The target is a birefringence of 0.026 for AlP (zinc blende), with a tolerance of 0.004. The setting varied is strain along [111] under uniaxial stress, and each point is calculated with LDA in the unnamed plane-wave code. Only 0, +1.2, +2.4 and +3.6 % can be used as settings for the runs.

The search begins at 0 %, with a result of 0.000.

Since the first run, at the extreme setting, came out too low, the search can only move in one direction. +2.4 % comes next and gives 0.034.

With the target bracketed by the runs at 0 % and +2.4 %, the run at +1.2 % gives 0.016.

Between the neighbouring settings +1.2 % and +2.4 %, the result crosses 0.026, but neither setting lands within the tolerance. The nearest result is 0.034, at +2.4 %. Interpolating linearly between the two gives about +1.9 % for the target.